Screening of crystals that contain bismuth for a target band gap

Among 10 crystals that contain bismuth, a crystal with a band gap of 1.67 eV within 0.09 eV is sought. The band gap is calculated for one candidate at a time, with PBEsol in FLEUR MaX-R8.1. All structures had previously been relaxed using PBE.

Values of mean atomic mass, already known, are tabulated for the candidates below.

```
candidate          mean atomic mass (u)
PdPtBiSb (P3m1)                   158.1
Al4BiP3 (Amm2)                     51.2
NaBiTeSe (P3m1)                   109.6
AgAuBi2 (Immm)                    180.7
ScBiO3 (R3c)                       60.4
BiSbO4 (Cmmm)                      65.8
LaGa2BiO6 (R32)                    58.3
Y4Bi3Sb (Pm-3m)                   138.0
CaBi2O4 (spinel)                   74.6
LaAl2BiO6 (P-3m1)                  49.8
```

A trend is known from earlier results for crystals that contain bismuth: a higher mean atomic mass mostly goes with a smaller band gap. It is applied here to guide the choice.

Calculation of the first candidate, LaAl2BiO6, yields 2.15 eV. With the result too high, CaBi2O4 is calculated next, as its mean atomic mass of 74.6 u is higher. The value obtained is 1.66 eV. The target of 1.67 eV is met, so this is the crystal that was looked for.